Control of density in InSe (R3m) by share of In replaced by Al

The aim is to find the share of In replaced by Al that brings the density of InSe (R3m) to 4.1 g/cm³ with a tolerance of 0.1 g/cm³. Calculations are carried out at the rev-vdW-DF2 level in Quantum ESPRESSO. Runs are available exclusively at 0, 25, 50, 75 and 100 %, and no intermediate settings were examined.

An initial run at 50 % yields 4.6 g/cm³. With the result too high and only one point available, the trend cannot be inferred, so we also calculate at 25 %, obtaining 5.0 g/cm³. A straight line through the last two runs reaches the target at approximately 81 %. The nearest available setting, 75 %, gives 4.1 g/cm³. Agreement with 4.1 g/cm³ is thus achieved within the tolerance, concluding the search after three runs.

The runs are tabulated below in the order in which they were made.

| share replaced (%) | density (g/cm³) |
|---|---|
| 50 | 4.6 |
| 25 | 5.0 |
| 75 | 4.1 |